# Crystals that contain hafnium: selection by transverse speed of sound

Sought: a crystal, out of 9 crystals that contain hafnium, whose transverse speed of sound is within 0.07 km/s of 3.75 km/s. Method: PET-MAD-S 1.6. Program: UPET. One candidate per run. Table: volume per atom of the candidates, from earlier calculations.

```
candidate           volume per atom (Å³)
HfTiTa2N4 (Pmm2)                   10.53
HfWSe4 (Pc)                        22.06
Hf3TiMo2N6 (P-62m)                 10.52
ZrHfN2 (R3m)                       15.02
HfNb2WN4 (P-6m2)                   10.72
Hf3NbC2N2 (Cm)                     11.84
Hf4C3N (Pm-3m)                     12.26
HfWO4 (P2_1)                       10.86
HfP2S6 (Fdd2)                      27.52
```

Earlier results for crystals that contain hafnium show that those with a larger volume per atom mostly have a lower transverse speed of sound. This guides the choice of candidates.

1. The search begins with HfWO4, for which the calculated transverse speed of sound is 2.84 km/s.
2. Since the result falls short of the target, the search turns to Hf3TiMo2N6, whose volume per atom is smaller, at 10.52 Å³. Its result is 4.03 km/s.
3. Since the result exceeds the target, the search turns to HfNb2WN4, whose volume per atom is larger, at 10.72 Å³. Its result is 3.72 km/s.

HfNb2WN4 meets the target with 3.72 km/s, after three runs.